We look for the biaxial strain in the (0001) plane that gives GeBi4Te7 (P-3m1) a minimum direct gap of 0.446 eV, within 0.006 eV, using LDA calculations in GPAW 26.7.0 with local orbitals. Before these calculations, the crystal structures were relaxed with rev-vdW-DF2. The available runs cover -1, -0.5, 0, +0.5 and +1 % and nothing in between.

At 0 %, the first calculation yields 0.400 eV. This falls short of the target, but with only one result the direction is unclear. A second run at +1 % gives 0.341 eV. A straight line through the last two runs reaches the target at about -0.78 %. The nearest available setting is -1 %, which gives 0.460 eV. The target lies between the results at -1 % and 0 %, so the next run goes to -0.5 %, between the two. It gives 0.430 eV. No setting reaches the target of 0.446 eV. It lies between the results for the neighbouring settings -1 % and -0.5 %, but neither is within the tolerance. The closer of the two is -1 %, with 0.460 eV, and a straight line between the two results meets the target at about -0.77 %.